Tuning the volume per atom of Sc5GaN6 (P4/mmm) by biaxial strain in the (001) plane

To pin down the biaxial strain in the (001) plane at which Sc5GaN6 (P4/mmm) had a volume per atom of 10.99 Å³, within 0.03 Å³, a series of MACE-MPA-0+D3(BJ) runs was made in MACE. Only a fixed set of settings was available for the simulations: -2, -1, 0, +1 and +2 %.

The first run, at -2 %, gave 10.69 Å³. With the current value too low, the search drew on a basic fact: stretching a crystal usually gives it more volume. Following it, the next run was made at -1 % and gave 10.84 Å³.

A straight line through the last two runs reached the target at about 0.0 %. The nearest available setting was 0 %, which gave 10.99 Å³. This matched 10.99 Å³ closely enough, and the search was complete.

Each run mentioned above is listed here in the order in which it was done.

```json
[
  {"strain (%)": -2, "volume per atom (Å³)": 10.69},
  {"strain (%)": -1, "volume per atom (Å³)": 10.84},
  {"strain (%)": 0, "volume per atom (Å³)": 10.99}
]
```